Calculations with PET-MAD-S 1.6 in UPET search 11 crystals of space group C2/m for a maximum zone-centre phonon frequency without LO shift of 326 cm⁻¹, within 20 cm⁻¹. One candidate is calculated at a time. The volume per atom of every candidate is known from earlier calculations. It is listed in the following table.

| candidate | volume per atom (Å³) |
|---|---|
| WMo3N4 | 9.997 |
| W3Si4Ge2 | 13.907 |
| Ta3NbC4 | 11.146 |
| Nb2WMo2 | 16.673 |
| NaCu3S2 | 16.404 |
| Hf3Ti2NbC6 | 11.494 |
| NaCo2AgO4 | 9.898 |
| Sc4GaInN6 | 11.261 |
| Ta5VC6 | 10.781 |
| Li2LuBiS4 | 20.399 |
| TaMoN2 | 10.422 |

For crystals of space group C2/m, earlier results link a larger volume per atom with a lower maximum zone-centre phonon frequency without LO shift in most cases. The choice of the next candidate followed this rule.

NaCo2AgO4 is calculated first. Its maximum zone-centre phonon frequency without LO shift comes out as 579 cm⁻¹. This is too high. A crystal with a larger volume per atom is next. This is W3Si4Ge2, with a volume per atom of 13.907 Å³. It gives 416 cm⁻¹. From the last two results, a linear estimate gives a volume per atom of about 16.121 Å³. The next candidate is NaCu3S2, with 16.404 Å³. It gives 314 cm⁻¹. This is the crystal that was looked for. No further crystals were checked.